We searched 11 crystals that contain germanium for a band gap of 0.50 eV (within 0.10 eV). The band gap of each candidate was computed in turn with PBE+D3 in SIESTA. The geometries used throughout were relaxed beforehand with PBE, a different method from the one used for the properties. For guidance we list the known mean atomic mass of each candidate:

```
candidate	structure	mean atomic mass (u)
Si2GeN4	Imma	26.40
Ge3N4	Fd-3m	39.13
Si2GeN4	P2_1/m	26.40
Cs2GeSnI6	P4/m	121.86
Zn2SiGeN4	P2_1	35.94
Li8SiGeO8	Amm2	15.79
Ge3N4	P31c	39.13
NaGeN	P6_3mc	36.54
Si2Ge3SnN8	Pm	36.06
Si5GeN8	Pm	23.22
Zn4SiGeSn2O12	R3	39.58
```

Earlier work on crystals that contain germanium shows that their mean atomic mass and band gap mostly move in opposite directions: a higher mean atomic mass tends to mean a smaller band gap. This informs our choice.

Calculating Si2Ge3SnN8 first, we find a band gap of 2.01 eV.

This is too high, so we turn to a crystal with a higher mean atomic mass: Ge3N4 (Fd-3m), whose mean atomic mass is 39.13 u. It gives 1.85 eV.

The value lies above the target, so we move to Zn4SiGeSn2O12, whose higher mean atomic mass of 39.58 u should help. It gives 1.47 eV.

Since the value is too high, the next candidate should have a higher mean atomic mass. We chose Cs2GeSnI6, with 121.86 u, and found 0.47 eV.

This meets the target of 0.50 eV within the tolerance, so the search ends with this crystal.